Using UPET with PET-OMat-S, we locate the pressure at which Sr2TiMnO6 (P4/mmm) reaches a volume per atom of 11.14 Å³ to within 0.04 Å³. The available settings are limited to 0, 4, 8 and 12 GPa.

The first run, at 4 GPa, gives 11.65 Å³.
The current value is too high. Since pressure lowers the volume per atom, the next run uses 12 GPa and gives 11.15 Å³.
The search therefore ends after two runs, since the result falls within the tolerance.